# Worked example: the biaxial strain in the (0001) plane at which WMoSe2S2 (P-6m2) reaches a given band gap

Worked exercise: using LDA in FLEUR, determine the biaxial strain in the (0001) plane for which the band gap of WMoSe2S2 (P-6m2) equals 0.342 eV to within 0.030 eV. All geometries were taken from earlier relaxations with PBE+D3(BJ). Runs are available at 0, +1.2, +2.4 and +3.6 % only, so the answer must be sought among these settings.

The first run, at 0 %, gives 0.583 eV. The opening run, at an extreme setting, gave too high a value. That leaves settings on a single side. Next is +1.2 %, with a result of 0.354 eV. That result is close enough to the target of 0.342 eV, and the search ends after two runs.